# Finding a refractive index match among crystals of space group R-3m that contain nitrogen

Search across 13 crystals of space group R-3m that contain nitrogen. Target refractive index: 3.142 ± 0.060. Each candidate is run with PBEsol in VASP. Band gap of the candidates, from earlier calculations:

| candidate | band gap (eV) |
|---|---|
| NaN3 | 3.995 |
| HfZnN2 | 1.538 |
| LiN3 | 3.592 |
| Li4IN | 1.632 |
| ScAl2InN4 | 1.446 |
| NaNbN2 | 1.004 |
| NaSbN2 | 1.625 |
| ZnCdC2N4 | 2.132 |
| Zr3Si3N8 | 0.957 |
| Hf2AgN3 | 1.634 |
| Li9PN2 | 0.951 |
| ZnCN2 | 1.982 |
| Sc2InBN4 | 1.147 |

For crystals of space group R-3m that contain nitrogen, a larger band gap has mostly gone with a lower refractive index in earlier results. That trend steers the selection.

Starting point NaNbN2, result 3.268. The result is above target, so Sc2InBN4, with a larger band gap of 1.147 eV, is next. It gives 3.196. Target met. This crystal ends the search after two runs.